The density of ZrN (rock salt) should come to 7.5 g/cm³, give or take 0.1 g/cm³. We vary the biaxial strain in the (001) plane and compute the density with rSCAN in GPAW. The available settings are -1.2, 0, +1.2 and +2.4 %. No other settings can be run.

Starting at 0 % yields 7.3 g/cm³.

Because stretching a crystal usually lowers its density, a result that is too low calls for a move toward -1.2 %. That run gives 7.5 g/cm³. That is close enough to 7.5 g/cm³. The search stops after two runs.